**Searching films with (11-20) faces for a target ionisation energy**

Which of 9 films with (11-20) faces reaches an ionisation energy of 5.527 eV within 0.030 eV? I address this with PBE+D3 calculations in GPAW 26.7.0, one candidate after another. All structures were relaxed with PBE prior to the calculations reported here.

Earlier calculations give the band gap for each candidate, as summarised below.

<table>
<tr><th>candidate</th><th>crystal structure</th><th>film</th><th>band gap (eV)</th></tr>
<tr><td>Ga2SbP(11-20)</td><td>–</td><td>8 Å, Sb at the surface</td><td>1.3</td></tr>
<tr><td>GaP(11-20)</td><td>–</td><td>8 Å, P at the surface</td><td>1.8</td></tr>
<tr><td>Al2SbAs(11-20)</td><td>R3m</td><td>8.5 Å</td><td>1.0</td></tr>
<tr><td>ZnCdTe2(11-20)</td><td>P3m1</td><td>4.5 Å</td><td>2.6</td></tr>
<tr><td>Mg2AsI(11-20)</td><td>R3m</td><td>6.7 Å</td><td>1.4</td></tr>
<tr><td>GaInAsN(11-20)</td><td>P3m1</td><td>7.4 Å</td><td>0.3</td></tr>
<tr><td>GePb3C2(11-20)</td><td>P3m1</td><td>6.0 Å</td><td>0.2</td></tr>
<tr><td>In3SbAsP(11-20)</td><td>P3m1</td><td>4.4 Å</td><td>1.5</td></tr>
<tr><td>AlB3N4(11-20)</td><td>P3m1</td><td>6.8 Å</td><td>2.2</td></tr>
</table>

I guide the selection by a trend seen in earlier results for films with (11-20) faces: a larger band gap mostly comes with a higher ionisation energy. A first calculation for GaInAsN(11-20) yields 4.709 eV. Since the value is too low, the next candidate should have a larger band gap. I take Mg2AsI(11-20) (1.4 eV), which yields 4.969 eV. With the result below the target, I move to AlB3N4(11-20), whose band gap of 2.2 eV is larger. The calculation gives 5.364 eV. From a linear estimate based on the last two results, I expect the target near a band gap of 2.5 eV. The nearest remaining candidate is ZnCdTe2(11-20), at 2.6 eV, which yields 5.547 eV. This crystal is the one sought, as its value is close enough to 5.527 eV to meet the tolerance.